At which pressure does the minimum direct gap of AlF3 (R-3c) come to 11.53 eV, within 0.03 eV? We answer this with PBE0@PBE calculations in GPAW. Structural relaxation had been carried out with PBE before the present calculations. Calculations are available only at 0, 2, 4, 6 and 8 GPa.

At 0 GPa, the first calculation yields 10.70 eV. Starting from an extreme setting, the first run fell short of the target. With one side of the range excluded, 4 GPa was chosen next and gave 11.26 eV.

A straight line through the two most recent points meets the target near 5.9 GPa. The run at 6 GPa, the nearest possible setting, yields 11.46 eV. The direction was correct but the step too small. The run at 8 GPa, beyond the last one, yields 11.61 eV. Neither 6 GPa nor 8 GPa reaches 11.53 eV within the tolerance, although the two neighbouring settings bracket it. A linear fit through both results gives about 6.9 GPa. The best available setting is 6 GPa, with 11.46 eV.